Consider In2SbP (P3m1). Calculations with RPBE+D3 in VASP are used to find the share of P replaced by As at which its volume per atom equals 32.08 Å³, to within 0.08 Å³. In this exercise the calculations can be carried out only at the settings 0, 33.3, 66.7 and 100 %, so the answer must be chosen from among these values.

The first run, at 100 %, gives 32.65 Å³. The value from the first run, made at an extreme setting, is too high. Because no setting lies further out on that side, the search must turn toward the others, and the next run, with 66.7 %, gives 32.08 Å³. That settles it: 66.7 % gives 32.08 Å³, which meets the target of 32.08 Å³ after two runs.